Goal: a bulk modulus of 152.91 GPa, within 7.00 GPa, among 13 crystals with the cubic Laves structure. Method PBEsol, program unnamed, one crystal per run.

From earlier calculations, mean nearest-neighbour distance is already available for each candidate:

```
candidate	mean nearest-neighbour distance (Å)
ThIr2	2.85
ThRh2	2.82
LaRh2	2.83
LuAl2	2.87
NaBi2	3.48
ZrFe2	2.59
CsBi2	3.60
RbBi2	3.56
HfMo2	2.80
NbZn2	2.63
ZrMn2	2.59
KBi2	3.53
MgRu2	2.69
```

Among crystals with the cubic Laves structure, those with a larger mean nearest-neighbour distance have mostly had a lower bulk modulus in earlier results, so the search uses mean nearest-neighbour distance as a guide. CsBi2 first. Result 31.30 GPa. Below target, so smaller mean nearest-neighbour distance next: LuAl2, mean nearest-neighbour distance 2.87 Å, gives 88.64 GPa. This is too low, so the next candidate has a smaller mean nearest-neighbour distance: ZrFe2, with 2.59 Å. It gives 175.03 GPa. Linear estimate: mean nearest-neighbour distance about 2.66 Å. Closest remaining candidate MgRu2 (2.69 Å): 179.78 GPa. Away from the target with MgRu2, contrary to what mean nearest-neighbour distance suggested. Continuing the search. As the result lay above the target, LaRh2 was taken next for its larger mean nearest-neighbour distance of 2.83 Å, and it gave 154.36 GPa. That meets the target of 152.91 GPa, so this crystal is the one looked for. Stopped after five runs.